# LaLuTa2O8 (C2): reaching a target minimum direct gap by varying the biaxial strain in the (100) plane

At which biaxial strain in the (100) plane does the minimum direct gap of LaLuTa2O8 (C2) reach 6.00 eV, within 0.01 eV? We answer this with calculations using HSE06@PBE in GPAW 26.7.0. Before these calculations, all structures were relaxed with PBEsol. The runs are limited to -3.6, -2.4, -1.2 and 0 %.

At -2.4 %, the first run gives 5.92 eV.

Too low so far. A single run cannot show the direction. We therefore try -3.6 %, which gives 5.87 eV.

A straight line through the last two runs reaches the target at about -0.5 %. The nearest available setting is 0 %. It gives 6.00 eV.

The result agrees with 6.00 eV within the tolerance. The search ends after three runs.